A worked example: biaxial strain in the (0001) plane and the volume per atom of In4Te2SeS (P3m1)

Our question: at what biaxial strain in the (0001) plane does the volume per atom of In4Te2SeS (P3m1) reach 32.395 Å³, within 0.100 Å³? We answer it with PET-MAD-S 1.6+D3(BJ) calculations in UPET 0.3.1. Keep in mind that we cannot pick any setting we like. Runs exist for 0, +1.5, +3 and +4.5 % and nothing else.

Our starting point is +4.5 %. There the value is 33.341 Å³. We are too high at the moment. Recall that stretching a crystal usually gives it more volume. This points us to +1.5 %, which gives 32.168 Å³. Now the target is bracketed. It falls between the values at +1.5 % and +4.5 %. We run at +3 %, in between. The result is 32.780 Å³. None of the settings gives a result within the tolerance. The target of 32.395 Å³ is bracketed by the neighbours +1.5 % and +3 %. Of these, +1.5 % comes closest, with 32.168 Å³. If we join the two results by a straight line, the target sits at about +2.1 %.

For reference, the next table repeats each run from the text above, in the sequence in which the runs were carried out.

```
strain (%)	volume per atom (Å³)
4.5	33.341
1.5	32.168
3	32.780
```